Screening crystals of space group Pm-3m by Debye temperature

The aim is to find, among 12 crystals of space group Pm-3m, one with a Debye temperature of 291.0 K to within 10.0 K. Each candidate was calculated in turn with PET-OMat-S in UPET 0.3.1. Previous calculations provide the volume per atom for every candidate, listed below.

| candidate | volume per atom (Å³) |
|---|---|
| K3SF | 26.5 |
| ZrRu3C | 13.7 |
| Ti8Mn4BeOs3 | 13.9 |
| La3InC | 28.8 |
| MgMn3C | 11.8 |
| LiCo3C | 10.3 |
| Hf3InN4 | 12.1 |
| HgIr3N | 14.5 |
| Mn3PdN | 12.2 |
| MgZn3O4 | 10.1 |
| ScRu3C | 13.6 |
| ZnCo3N | 10.5 |

Earlier results for crystals of space group Pm-3m suggest that the Debye temperature is mostly lower where the volume per atom is larger, and the search uses this as a guide. The first candidate is ScRu3C, with a Debye temperature of 562.0 K. Too high. A larger volume per atom should help, so K3SF (26.5 Å³) comes next, giving 291.0 K. So this is the one, and the search is complete after two runs.